Aim: find the biaxial strain in the (010) plane at which MnFe5 (P2/m) has a density of 8.28 g/cm³, within 0.01 g/cm³, using PET-OMat-S in UPET 0.3.1. Runs are possible only at -1, -0.5, 0, +0.5 and +1 %.

Starting at 0 % gives 8.23 g/cm³. Because stretching a crystal usually lowers its density, a value that is too low points to -0.5 % as the next setting. It gives 8.28 g/cm³. That is close enough to the target of 8.28 g/cm³, and the search stops after two runs.